Calculations with HSE06@PBE in GPAW were used to find the biaxial strain in the (001) plane at which Ag5I2Cl3 (Immm) attains a band gap of 1.825 eV, within 0.007 eV. The structures used had been relaxed beforehand with PBEsol. Only the values 0, +1, +2 and +3 % can be sampled in the calculations.

The search was begun at 0 %, where 1.916 eV was obtained.

Since the first run, at the outermost setting, gave too high a value, only one direction was left open. Accordingly, +1 % was examined next, and 1.871 eV was obtained.

A linear estimate from the last two runs places the target near +2.0 %. The run was made at +2 %, the closest setting available, and gave 1.821 eV.

As this falls within the tolerance, no further settings were examined.